Biaxial strain in the (001) plane required for a target mean nearest-neighbour distance in V2In2S3O3 (C2)

The aim is to find the biaxial strain in the (001) plane at which V2In2S3O3 (C2) has a mean nearest-neighbour distance of 2.1513 Å, to within 0.0007 Å. Calculations were performed with PBE using the unnamed code. Results exist for the settings -0.8, 0, +0.8 and +1.6 % only. Intermediate settings were not computed.

The run at 0 %, the first of the series, gives 2.1471 Å. As stretching a crystal usually moves its atoms apart, and the value obtained so far was too low, the search continued with +1.6 %. The result was 2.1563 Å. A straight line through the last two runs reaches the target at about +0.73 %. The nearest available setting is +0.8 %, which gives 2.1515 Å. This is within the tolerance, and the search ends here.